Calculations with r2SCAN in the unnamed code were performed for one candidate at a time, in order to identify among 11 crystals of space group C2/m that contain sulfur one whose volume per atom is 19.862 Å³, within 0.400 Å³.

The mean atomic mass of each candidate is already known and is listed below.

| candidate | mean atomic mass (u) |
|---|---|
| Mg5SeS4 | 33 |
| Zn6Se5S | 68 |
| Cd3Se2S | 88 |
| CsCu3S2 | 65 |
| Y2Si2S7 | 42 |
| Mg6Se5S | 48 |
| Li2Pd2PtSN8 | 40 |
| Cs3LaLu2S6 | 90 |
| YS2 | 51 |
| Pb3Se2S | 135 |
| Mg5CdS6 | 36 |

Earlier results for crystals of space group C2/m that contain sulfur show that those with a higher mean atomic mass mostly have a larger volume per atom. This relation was used to guide the choice of candidates.

1. The first candidate is Li2Pd2PtSN8, whose volume per atom was calculated as 10.648 Å³.
2. This result is too low, so a candidate with a higher mean atomic mass was taken next: Cs3LaLu2S6, with a mean atomic mass of 90 u. It gave 29.485 Å³.
3. A straight line through the last two results places the target at a mean atomic mass of about 64 u. Of the remaining candidates, CsCu3S2 comes nearest (65 u), and it gave 19.642 Å³.

The result matches the target of 19.862 Å³, and the search among the crystals was ended.